Objective: find the biaxial strain in the (001) plane at which the c-axis Drude plasma energy of La (fcc) reaches 6.317 eV, within 0.020 eV. Method: PBEsol calculations in VASP. Only the settings -2, -1, +1 and +2 % can be run.

A first calculation at -1 % returns 6.163 eV. Too low. To establish the direction, the next run is at +1 %, which gives 5.992 eV. By a linear estimate, the target lies at about -2.8 %. Running at the nearest available setting, -2 %, gives 6.311 eV. The target of 6.317 eV is met within tolerance, and the search stops here.